## Screening crystals of space group I4/mmm that contain nitrogen by density

Among 14 crystals of space group I4/mmm that contain nitrogen, I looked for one with a density of 10.392 g/cm³, within 0.200 g/cm³, calculating one at a time with PBEsol in VASP 6.6.1.

The mean atomic mass was already known for every candidate, as listed below.

| candidate | mean atomic mass (u) |
|---|---|
| Zr2Hf2CN3 | 74.2 |
| ZrTi3N4 | 36.4 |
| Zr4CN2 | 57.8 |
| Zr2Hf3N5 | 78.8 |
| TiNb2CN2 | 45.6 |
| Sc2GaInN4 | 41.3 |
| ZnPb2N2 | 101.6 |
| Sr2TiN2Cl2 | 46.0 |
| Ti2MoN3 | 39.0 |
| HfNb2N3 | 67.7 |
| Hf2TiCN2 | 74.1 |
| Zr3TiN4 | 47.2 |
| HfMo2CN2 | 68.4 |
| La2MnN2Cl2 | 61.7 |

The guide here was a trend from earlier results for crystals of space group I4/mmm that contain nitrogen, in which a higher mean atomic mass mostly comes with a higher density. Starting with Hf2TiCN2, I got a density of 11.189 g/cm³. With the result too high, HfNb2N3 came next because of its lower mean atomic mass (67.7 u). It gave 10.383 g/cm³. That matches the target of 10.392 g/cm³, so the search among the crystals ended here after two runs.